We sought, among 9 crystals of space group I4/mmm, a crystal with a density of states near the Fermi level of 0.69 states/eV per atom, within 0.04 states/eV per atom. The density of states near the Fermi level was calculated for one candidate at a time with rVV10 in VASP. The structures employed here were taken from earlier relaxations performed with PBEsol.

The table below lists the candidates together with their mean atomic mass, which is known in advance.

```
candidate  mean atomic mass (u)
Sc3Pb                     85.52
Ir2RuSi6                  72.67
Co4Pt5                   134.57
V4Zn5                     58.96
V4Au5                    132.07
Pt5Ir4                   193.81
V4Ag5                     82.57
TlNi2Se2                  95.94
MoSi2                     50.71
```

The choice of the next candidate draws on earlier results for crystals of space group I4/mmm, in which a higher mean atomic mass was mostly accompanied by a higher density of states near the Fermi level.

We began with Ir2RuSi6, obtaining a density of states near the Fermi level of 0.47 states/eV per atom. The value lies below the target. The next candidate, TlNi2Se2, has a higher mean atomic mass of 95.94 u and yields 0.95 states/eV per atom. A straight line through the last two results puts the target at a mean atomic mass of about 83.34 u. Of the remaining candidates, V4Ag5 comes closest (82.57 u), and it gives 0.65 states/eV per atom. This crystal meets the requirement, and no further candidates were examined.